### Finding the biaxial strain in the (0001) plane that gives PtSeS (P3m1) a chosen mean nearest-neighbour distance

This section asks what biaxial strain in the (0001) plane brings the mean nearest-neighbour distance of PtSeS (P3m1) to 2.450 Å. A tolerance of 0.001 Å applies, and the calculations use PBE+D3(BJ) in VASP. Calculations are available only at 0, +0.8, +1.6 and +2.4 %.

At +2.4 %, the first calculation gives 2.472 Å.

The value so far is too high. It is known that stretching a crystal usually moves its atoms apart. The next run therefore uses +1.6 %, which gives 2.465 Å.

Drawing a straight line through the two latest points places the target near −0.11 %. The run is made at 0 %, the nearest available setting, and gives 2.450 Å.

With this value the target is reached within the tolerance. The search is complete.